**Tuning the in-plane stress of Si2SnC3 (I-4m2) by biaxial strain in the (001) plane**

At which biaxial strain in the (001) plane does the in-plane stress of Si2SnC3 (I-4m2) come to 8.83 GPa, within 0.90 GPa? I settle this with LDA calculations in CP2K 2026.2. I can run the calculations only at the following settings: -2.4, -1.2, +1.2 and +2.4 %.

I start at +1.2 %. The result is 4.29 GPa. The result so far is too low. Since more stretching needs more tensile stress, I move to +2.4 %, which gives 8.27 GPa. That meets the target of 8.83 GPa within the tolerance, and the search ends after two runs.